Matching a target Fermi velocity within crystals of space group R3m

Task: among 14 crystals of space group R3m, find one with a Fermi velocity of 2.40 ×10⁵ m/s, within 0.07 ×10⁵ m/s. Method: LDA. Program: VASP. One candidate per run. The crystal structures were relaxed beforehand with r2SCAN, a different method.

Known mean atomic mass of the candidates:

```
candidate	mean atomic mass (u)
WSiC2	58.99
CaSiGe	46.93
MoSiC2	37.01
ZrVC2	41.55
HfMoSiC	78.63
NaTiO2	25.71
TaNbSiC	78.49
TiMoSiC	45.98
CuGeAsSe	72.52
ZrMoSiC	56.82
TaMoSiC	79.25
TiCuO2	35.85
NbSiC2	36.25
VSiC2	25.76
```

The choice uses a trend seen before in crystals of space group R3m. Crystals of this kind with a higher mean atomic mass mostly have a higher Fermi velocity.

The search starts with WSiC2. Result: 3.46 ×10⁵ m/s.

This is too high. The next choice is VSiC2, whose mean atomic mass is lower, at 25.76 u. It gives 2.43 ×10⁵ m/s.

This is the crystal we were looking for. No further candidate is needed.